# Finding the shear strain between [100] and [001] at which ScAlN2 (P4/mmm) reaches a target minimum direct gap

The exercise asked at which shear strain between [100] and [001] the minimum direct gap of ScAlN2 (P4/mmm) reached 0.98 eV, within 0.01 eV. Calculations with r2SCAN in VASP were used to answer it. Runs could be carried out only at 0, +1.5, +3 and +4.5 %, so the search was restricted to these settings.

We began at 0 % and obtained 1.14 eV.

With the first run at the end of the available range and its result too high, every remaining candidate lay on one side. We took +1.5 % next and obtained 1.10 eV.

Since the last step had not gone far enough, we continued to +3 %, which gave 1.04 eV.

Treating the last two results as lying on a straight line gave an estimate of about +4.5 %, so the next run was made at +4.5 %, yielding 0.98 eV.

The value was within the tolerance of the target, which ended the search.